Aim: among 8 crystals of space group Imm2 that contain phosphorus, find one with a density of 5.282 g/cm³, within 0.070 g/cm³. Candidates are calculated one by one with PBE in VASP. Candidates with their known mean atomic mass:

\begin{tabular}{lr}
\hline
candidate & mean atomic mass (u) \\
\hline
In5Sb2As2P & 99.84 \\
In3SbP2 & 88.03 \\
Sn2Pb4P2O13 & 63.63 \\
Al5As2P3 & 37.77 \\
B3SbP2 & 36.02 \\
In7Sb3As3P & 101.77 \\
Al3Ga2As2P3 & 46.32 \\
Ga3SbPN & 62.65 \\
\hline
\end{tabular}

Guide for the search: in crystals of space group Imm2 that contain phosphorus, earlier results pair a higher mean atomic mass mostly with a higher density.

The first candidate, Al5As2P3, gives 2.866 g/cm³. Since the value is below the target, In3SbP2 follows, with its higher mean atomic mass of 88.03 u. It gives 4.963 g/cm³. A linear estimate through the last two points gives a mean atomic mass of about 95.68 u. Candidate In5Sb2As2P (99.84 u) is nearest and gives 5.259 g/cm³. This crystal meets the target within tolerance, found after three runs. End of search.